### The pressure at which ZnHgSe2 (P3m1) attains a prescribed band gap

This section determines, by calculation with HSE06 in VASP 6.6.1, the pressure that gives ZnHgSe2 (P3m1) a band gap of 0.721 eV to within 0.005 eV. The crystal structures had previously been relaxed with r2SCAN. At settings other than 0, 1.5, 3 and 4.5 GPa, no runs could be done.

At 0 GPa, the first calculation yields 0.621 eV. Since the search began at an end of the range and the result there is too low, only one side of the range is left to examine. The calculation at 1.5 GPa gives 0.658 eV.

A straight line through the last two runs reaches the target at about 4.1 GPa. The nearest available setting is 4.5 GPa, which gives 0.719 eV. The deviation from the target is now within the tolerance, and the search is concluded.